## Debye temperature as a selection criterion for crystals of space group R3m

Which of 10 crystals of space group R3m has a Debye temperature of 624.79 K, within 8.00 K? The Debye temperature is calculated with PBEsol in VASP 6.6.1, one candidate at a time. Earlier calculations give the following values of mean nearest-neighbour distance for the candidates.

```
candidate    mean nearest-neighbour distance (Å)
AlIn3SbAs3                                 2.571
LiAuI2                                     2.734
ScAlIn2N4                                  2.210
AlCdAsSe                                   2.481
AlGa2In2As5                                2.488
In2AsP                                     2.570
MgZn2CdO4                                  1.988
Al2AsP                                     2.393
ZnSe                                       2.441
Ga2AsP                                     2.379
```

For crystals of space group R3m, earlier results suggest that a larger mean nearest-neighbour distance usually comes with a lower Debye temperature, so the choice follows that trend. First, Al2AsP is calculated, with a Debye temperature of 442.72 K. A candidate with a smaller mean nearest-neighbour distance should bring the value up. The next one is ScAlIn2N4, whose mean nearest-neighbour distance is 2.210 Å, and it gives 624.08 K. This crystal is the one sought, and the search ends.